# Selecting among crystals that contain indium by elastic constant C44

Using PET-OMat-S in UPET 0.3.1, we calculate the elastic constant C44 of 14 crystals that contain indium one by one until a value of 34.8 GPa, within 3.0 GPa, is found.

The following table lists the mean nearest-neighbour distance of the candidates, taken from earlier calculations.

```
candidate    structure  mean nearest-neighbour distance (Å)
In4SbP3           P3m1                               2.6143
InNi3AgBi         P3m1                               2.6452
LiInCdNi         F-43m                               2.7623
Ti4AlInC2        P-6m2                               2.3299
CaIn2Si2          P4mm                               2.8093
In2BSb2As        I-4m2                               2.5335
In4B4As3PN4       P3m1                               1.8403
AlIn2N3          I-4m2                               2.0552
AlGa2InSb4        P3m1                               2.7207
In4Cu7Pd         P-3m1                               2.6519
InNi3           I4/mmm                               2.6118
In4CdP4Se          R3m                               2.5787
LaIn         CsCl type                               3.4304
In4Cu7Au         P-3m1                               2.6408
```

For crystals that contain indium, earlier results indicate that the elastic constant C44 is mostly lower where the mean nearest-neighbour distance is larger. This trend guides the search.

The first candidate is CaIn2Si2, with a calculated elastic constant C44 of 15.6 GPa. The value is too low. We therefore turn to In4CdP4Se, whose mean nearest-neighbour distance is smaller at 2.5787 Å, and obtain 23.4 GPa. From the last two results, a linear estimate suggests a mean nearest-neighbour distance of about 2.2417 Å. Among the remaining crystals, Ti4AlInC2 (2.3299 Å) is closest, and its value is 87.6 GPa. A straight line through the two most recent results meets the target at a mean nearest-neighbour distance near 2.5345 Å. The nearest remaining candidate, In2BSb2As with 2.5335 Å, gives 34.5 GPa. The search is thus complete after four runs, with this crystal as the result.